Share of In replaced by Al required for a target band gap in InN (wurtzite)

The question considered is which share of In replaced by Al brings the band gap of InN (wurtzite) to 2.28 eV, with a tolerance of 0.30 eV. It is answered by PBE calculations in GPAW. Results exist for the settings 0, 37.5, 62.5, 87.5 and 100 % only. Intermediate settings were not computed.

At 37.5 %, the initial calculation yields 0.84 eV. Being too low, the result calls for a second run. With no direction known from one run, 0 % is chosen, giving 0.00 eV. The last step went the wrong way. A run on the other side, at 62.5 %, gives 1.68 eV. On a straight line through the last two results, the target lies at approximately 85 %. At 87.5 %, the closest available setting, the value is 3.04 eV. No setting meets the tolerance. The target of 2.28 eV lies between the results for the neighbouring settings 62.5 % and 87.5 %, but neither is close enough. The closer of the two is 62.5 %, with 1.68 eV. A straight line between the two results reaches the target at about 74 %.